A search of crystals of space group P-3m1 for a prescribed maximum zone-centre phonon frequency without LO shift

This entry searches 17 crystals of space group P-3m1 for a maximum zone-centre phonon frequency without LO shift of 329.3 cm⁻¹, allowing a deviation of 50.0 cm⁻¹. Each candidate is calculated separately with PBEsol in Quantum ESPRESSO 7.5. Earlier calculations provide the bulk modulus for every candidate. These values are given in the following table.

| candidate | bulk modulus (GPa) |
|---|---|
| Al2InN3 | 229 |
| SrAl2H2 | 45 |
| Sc2InN3 | 202 |
| GaInAg2O4 | 136 |
| AlGaIn2O4 | 149 |
| HfTi2N3 | 287 |
| MgCd2F6 | 107 |
| Zr2CN4 | 170 |
| CuAgSn2 | 83 |
| BaCd2As2 | 52 |
| Ca3SeS2 | 58 |
| Al2GaN3 | 253 |
| YAl2InO6 | 190 |
| KTlI2 | 15 |
| Rb3BrCl2 | 15 |
| GaTlAg2O4 | 124 |
| CaZn2P2 | 76 |

The selection is guided by a trend found earlier for crystals of space group P-3m1: those with a higher bulk modulus tend to have a higher maximum zone-centre phonon frequency without LO shift.

Starting with BaCd2As2, one obtains a maximum zone-centre phonon frequency without LO shift of 166.0 cm⁻¹.

A higher bulk modulus is called for, as the last value was too low. For CaZn2P2, with a bulk modulus of 76 GPa, the calculation gives 299.0 cm⁻¹.

This crystal is the one sought, and the search concludes after two runs.